### Finding the shear strain between [1-100] and [0001] at which LiNbO3 (R3c) reached a chosen band gap

The question was at which shear strain between [1-100] and [0001] LiNbO3 (R3c) would have a band gap of 3.267 eV, to within 0.008 eV. Calculations with PBE in SIESTA 5.4.2 were used to answer it. Because runs were possible at 0, +2.25, +4.5 and +6.75 % only, the search was restricted to this set of settings.

The first run, at +4.5 %, gave 3.297 eV. The value was above the target. Since one run could not show the direction, a second run was made at +2.25 %, which gave 3.362 eV. The change moved away from the target, so I went to the other side, to +6.75 %. It gave 3.261 eV. This met the target of 3.267 eV within the tolerance, so the search was complete. Interpolating between the runs, exactly 3.267 eV would have been reached at about +6.38 %.